Selecting from crystals that contain lead by bulk modulus

This section searches 15 crystals that contain lead for one with a bulk modulus of 37 GPa, within 7 GPa, calculating one candidate at a time with r2SCAN+rVV10 in the unnamed code.

The table below lists the mean nearest-neighbour distance of each candidate, taken from earlier calculations.

\begin{tabular}{lrr}
\hline
candidate & structure & mean nearest-neighbour distance (Å) \\
\hline
CdPbI4 & R-3m & 3.118 \\
ZrTiSnPbO6 & R3m & 2.029 \\
Sn3PbTe4 & Pm-3m & 3.187 \\
ZrGePb2O6 & Amm2 & 1.977 \\
ZrTiPb2O6 & P4/mmm & 2.150 \\
RbPb2AsBr2 & P-6m2 & 3.175 \\
TiSnPb2O6 & P4mm & 2.049 \\
Ge3PbSe4 & Pm & 2.575 \\
ScPb2SbO6 & P4/mmm & 2.151 \\
PbSeO3 & P2\_1/m & 1.861 \\
HfAl2PbO6 & P4/mmm & 1.977 \\
SiPbS4 & P-4m2 & 2.334 \\
Ba2TiPbO6 & P4mm & 2.140 \\
TaAlPb2O6 & Fm-3m & 2.098 \\
Pb3BPO3 & P6\_3/mmc & 2.035 \\
\hline
\end{tabular}

Among crystals that contain lead, a larger mean nearest-neighbour distance has mostly gone with a lower bulk modulus in earlier results, and the search uses this as a guide.

For TaAlPb2O6, the first candidate, the result is 197 GPa. For RbPb2AsBr2, chosen for its larger mean nearest-neighbour distance of 3.175 Å after a result that was too high, the calculation gives 32 GPa. That is close enough to 37 GPa, so the search stops after two runs.